Which of these 12 films with (11-20) faces that contain tellurium reaches an electron affinity of 3.3 eV, to within 0.1 eV? Candidates were calculated one by one, HSE06 in VASP. The input structures are PBEsol-relaxed.

Each candidate already has a calculated band gap from earlier work. These are the values:

<table>
<tr><th>candidate</th><th>crystal structure</th><th>film</th><th>band gap (eV)</th></tr>
<tr><td>Hg2TeS(11-20)</td><td>P3m1</td><td>8.8 Å</td><td>1.531</td></tr>
<tr><td>GeSnTe2(11-20)</td><td>C2/m</td><td>8.6 Å</td><td>0.709</td></tr>
<tr><td>Ge2TeSe(11-20)</td><td>R3m</td><td>10.1 Å</td><td>0.941</td></tr>
<tr><td>Sn2TeSe(11-20)</td><td>R-3m</td><td>4.3 Å</td><td>1.521</td></tr>
<tr><td>MgCdTe2(11-20)</td><td>R3m</td><td>6.9 Å</td><td>2.645</td></tr>
<tr><td>GeSn4Te5(11-20)</td><td>R-3m</td><td>8.8 Å</td><td>0.716</td></tr>
<tr><td>Ag6TeO6(11-20)</td><td>R-3</td><td>10.3 Å</td><td>1.374</td></tr>
<tr><td>HgTe(11-20)</td><td>wurtzite</td><td>4.6 Å</td><td>2.324</td></tr>
<tr><td>Ge3TeSeS(11-20)</td><td>P3m1</td><td>9.9 Å</td><td>0.929</td></tr>
<tr><td>Ge2TeS(11-20)</td><td>R3m</td><td>6.0 Å</td><td>0.862</td></tr>
<tr><td>Zn2Hg2TeS3(11-20)</td><td>–</td><td>8 Å, Te at the surface</td><td>2.390</td></tr>
<tr><td>Zn2TeS(11-20)</td><td>P3m1</td><td>4.0 Å</td><td>3.912</td></tr>
</table>

In films with (11-20) faces that contain tellurium, the band gap and electron affinity have mostly moved in opposite directions in earlier results: a larger band gap, a smaller electron affinity. That is used to pick the next candidate.

1. The first run, for Ge2TeSe(11-20), gives 4.1 eV.
2. Since the value is too high, a larger band gap is needed. Zn2Hg2TeS3(11-20), with 2.390 eV, gives 3.6 eV.
3. Above target, so the next candidate has a larger band gap: MgCdTe2(11-20) at 2.645 eV. It gives 3.3 eV.

That is close enough to 3.3 eV to be within the tolerance, so this crystal is the one sought.